### The pressure at which HfTiSiSnO8 (I-4m2) reaches a chosen mean nearest-neighbour distance

The question is which pressure gives HfTiSiSnO8 (I-4m2) a mean nearest-neighbour distance of 1.8063 Å, to within 0.0020 Å, and it is answered by SevenNet-0 calculations in SevenNet 0.13.0. Calculations are available only at 0, 4, 8, 12 and 16 GPa, so the answer has to be chosen from among these settings.

Starting at 0 GPa, the result is 1.8352 Å.

As the value we have is too high, we use the fact that pressure usually brings the atoms closer together to decide where to go next. This points to 8 GPa, for which the calculation gives 1.8156 Å.

A straight line through the last two runs reaches the target at about 11.8 GPa. The nearest available setting is 12 GPa, which gives 1.8067 Å.

That is close enough to the target, and the search is complete after three runs.